Which of 14 crystals that contain barium has a maximum lasting d-shell moment of 3.742 μB, within 0.200 μB? Calculations with PBEsol+DMFT in w2dynamics answer this, one candidate at a time. The crystal structures used here had been relaxed beforehand with r2SCAN. The DMFT results are for the paramagnetic state at 600 K. As a starting point, the following table lists the maximum instantaneous d-shell moment for each candidate, as known from earlier calculations.

| candidate | max. instantaneous moment of a d shell (μB) |
|---|---|
| Ba2SrFe3O9 (P-3m1) | 3.977 |
| BaMo2O6 (P-31m) | 1.659 |
| BaNiIr2 (R3m) | 1.028 |
| BaYFe2O5 (P4/mmm) | 4.181 |
| Ba3TiTa2O9 (P-3m1) | 1.374 |
| Ba2LiRuO6 (Fm-3m) | 1.742 |
| Ba2TiMoO6 (Fm-3m) | 2.002 |
| BaTiAl2O6 (P4/mmm) | 1.183 |
| BaFeO3 (cubic perovskite) | 3.965 |
| BaMoO3 (cubic perovskite) | 1.809 |
| BaSrRu2O6 (Imm2) | 1.827 |
| BaSrTiNbO6 (F-43m) | 1.430 |
| Ba2WMoO6 (Fm-3m) | 2.255 |
| Ba2CuO3 (Immm) | 0.683 |

In earlier results for crystals that contain barium, the maximum instantaneous d-shell moment and the maximum lasting d-shell moment have mostly risen together, so that a larger maximum instantaneous d-shell moment points to a larger maximum lasting d-shell moment. This serves as a guide for the search.

The first candidate is Ba3TiTa2O9, whose maximum lasting d-shell moment comes out as 0.406 μB. To raise the result, a crystal with a larger maximum instantaneous d-shell moment is chosen, namely BaFeO3 at 3.965 μB, and it yields 3.808 μB. This meets the target 3.742 μB within the tolerance, and the search among the crystals concludes after two runs.